# The thickness of a film with (001) faces at which ZrO2 (I4_1/amd) reaches a target electron affinity

At which thickness of a film with (001) faces does the electron affinity of ZrO2 (I4_1/amd) come to 2.818 eV, within 0.020 eV? Calculations with PBEsol in Quantum ESPRESSO are used to answer this. Calculations are available only at the following settings: 5.3, 8, 10.7 and 13.3 Å.

The first run, at 8 Å, gives 2.719 eV. Too low so far. To find out which way to move, a second run is made at 5.3 Å, and it yields 2.374 eV. The step went the wrong way. A run on the other side, at 10.7 Å, yields 2.817 eV. This is within the tolerance, and the search ends after three runs.

For reference, the runs described above are tabulated here in the order in which they were performed.

| thickness (Å) | electron affinity (eV) |
|---|---|
| 8 | 2.719 |
| 5.3 | 2.374 |
| 10.7 | 2.817 |